In this exercise, the share of In replaced by Ga is varied until the lattice parameter a of InAs (zinc blende) lies within 0.020 Å of 6.068 Å. The lattice parameter a is calculated with PBEsol in GPAW 26.7.0. Runs can only be set up at the following settings: 0, 25, 50, 75 and 100 %.

A first calculation at 50 % yields 5.886 Å. The value is too low. One run alone does not tell the direction, so we try 100 % next and get 5.689 Å. The last two runs, joined by a straight line, point to about 4 %. At 0 %, the nearest setting available, the result is 6.079 Å. That is close enough to 6.068 Å to lie within the tolerance, so the search stops after three runs.